A search over biaxial strain in the (100) plane for a chosen density of BiI (C2/m)

For BiI (C2/m), the question was at which biaxial strain in the (100) plane its density would equal 6.858 g/cm³, to within 0.010 g/cm³. Runs with PET-MAD-S 1.6+D3(BJ) in UPET were made to answer it. Only the settings 0, +1.2, +2.4 and +3.6 % were available for the runs.

The search began at +1.2 %, which gave 6.768 g/cm³. The result up to this point had been too low. As stretching a crystal usually lowers its density, 0 % lay on the side that should correct this, and it gave 6.858 g/cm³. That value was close enough to 6.858 g/cm³, and no further runs were made. In total the search took two runs.